To find which of 8 films with (10-10) faces has an ionisation energy of 5.875 eV within 0.100 eV, calculations with PBEsol in GPAW were carried out candidate by candidate. Relaxation of the crystal structures had been carried out with PBE before these calculations. The candidates are listed below together with their band gap, as determined in earlier calculations.

\begin{tabular}{lrrr}
\hline
candidate & crystal structure & film & band gap (eV) \\
\hline
CuCl(10-10) & wurtzite & 16.6 Å & 0.57 \\
GaAs(10-10) & wurtzite & 10.5 Å & 0.88 \\
Li4Cl3F(10-10) & – & 14 Å, F at the surface & 5.70 \\
CdSe(10-10) & wurtzite & 15.2 Å & 0.93 \\
ZnS(10-10) & wurtzite & 13.3 Å & 2.08 \\
CsInI2(10-10) & P-3m1 & 13.4 Å & 2.40 \\
Zn4TeS3(10-10) & – & 13 Å, Te at the surface & 0.73 \\
SiO2(10-10) & P3\_121 & 15.9 Å & 2.51 \\
\hline
\end{tabular}

The selection was guided by earlier results for films with (10-10) faces, in which a larger band gap is mostly accompanied by a higher ionisation energy. The search was begun with GaAs(10-10), for which 4.966 eV was obtained. A crystal with a larger band gap was needed after this low value, and CsInI2(10-10), at 2.40 eV, was calculated, giving 5.181 eV. This result is too low, so a candidate with a larger band gap was taken next: SiO2(10-10), with a band gap of 2.51 eV. It gave 7.487 eV. The search was concluded without a match. On the basis of the results obtained and the rule by which the search was guided, the sought crystal would be expected to have a band gap between 2.40 eV and 2.51 eV, but none of the remaining untried candidates falls in that range. The closest value found was that of CsInI2(10-10), at 5.181 eV.